Which biaxial strain in the (001) plane gives Cd2TeSe (P-4m2) the wanted volume per atom

For Cd2TeSe (P-4m2), we vary the biaxial strain in the (001) plane and calculate the volume per atom with PBEsol in GPAW until it meets 30.545 Å³, within 0.020 Å³. The available runs cover -2.4, -1.6, -0.8 and 0 % and no other settings.

Starting at 0 %, the calculation gives 30.850 Å³. The current result is too high, and stretching a crystal usually gives it more volume. The next run therefore uses −1.6 % and yields 30.537 Å³. That is within the tolerance, which ends the search after two runs. Interpolating between the runs puts exactly 30.545 Å³ at about −1.559 %.